We are given 9 crystals of space group P-3m1. We look for one whose volume per atom equals 17.422 Å³ to within 0.400 Å³. Each candidate is calculated separately with CHGNet 0.3.0+D3(BJ) in the chgnet package. We already have the mean atomic mass for each crystal. It is shown in the table.

| candidate | mean atomic mass (u) |
|---|---|
| Ca2NiPtO6 | 43.0 |
| In2SeS | 85.2 |
| Gd2O3 | 72.5 |
| Al2SeS | 41.2 |
| Mg2PbN2 | 56.8 |
| Ga2SeS | 62.6 |
| Hf2Se3S | 104.3 |
| HfSnS4 | 70.9 |
| ZrHf2S6 | 71.2 |

Earlier results give us a guide for crystals of space group P-3m1. The mean atomic mass and the volume per atom mostly rise together in them. So a higher mean atomic mass points to a larger volume per atom.

A first calculation for Ca2NiPtO6 yields a volume per atom of 11.928 Å³. Too low. Next comes Ga2SeS, with a higher mean atomic mass of 62.6 u. It yields 22.312 Å³. A straight line through the last two results puts the target at a mean atomic mass of about 53.4 u. Of the remaining crystals, Mg2PbN2 comes nearest, with 56.8 u. It gives 14.064 Å³. Step one is to fix the range. By the search rule and the results so far, the mean atomic mass of the wanted crystal lies between 56.8 u and 62.6 u. Step two is to compare the untried candidates with this range. No candidate falls within it. The closest result stays with Mg2PbN2, at 14.064 Å³.